Searching crystals that contain oxygen for a given band gap

We look among 16 crystals that contain oxygen for one whose band gap equals 6.01 eV to within 0.20 eV. Each candidate in turn receives an HSE06 calculation in VASP. All structures enter these calculations after a prior relaxation with PBEsol.

Before any calculation, we have the mean atomic mass of every candidate, as follows.

```
candidate    structure  mean atomic mass (u)
Sn2Pb4P2O13       Imm2                 63.63
ZrTi3O8           C222                 30.23
ZrHfSiO6            P2                 43.75
ZnSe2O5           Pbcn                 37.91
ScAl2GaO6         Imm2                 26.46
TaCrO4          I4_1md                 49.49
Gd2AlGaO6           R3                 50.72
NaTaSO2         P4/mmm                 53.60
Sc3PO7             R3m                 25.26
AlGaO3             R-3                 28.94
CrAgO2            C2/m                 47.97
AlInCu2O4         P2/m                 41.61
MgMoO4        I4_1/amd                 30.71
Zr3SiO8           Cmmm                 35.81
Li7TaO6             R3                 23.25
CaHf2PbO6         Amm2                 70.03
```

The choice of the next candidate follows a trend seen in earlier results for crystals that contain oxygen: a higher mean atomic mass mostly comes with a smaller band gap. We take CaHf2PbO6 first and obtain a band gap of 4.41 eV. This result is too low, so we turn to a crystal with a lower mean atomic mass: NaTaSO2, whose mean atomic mass is 53.60 u. It gives 2.24 eV. The result for NaTaSO2 moves away from the target, against the rule of thumb, so the mean atomic mass is not all that counts. We continue the search. We are below the target and move to Li7TaO6, whose mean atomic mass of 23.25 u is lower. This gives 6.06 eV. The crystal therefore satisfies the condition, and the search stops here.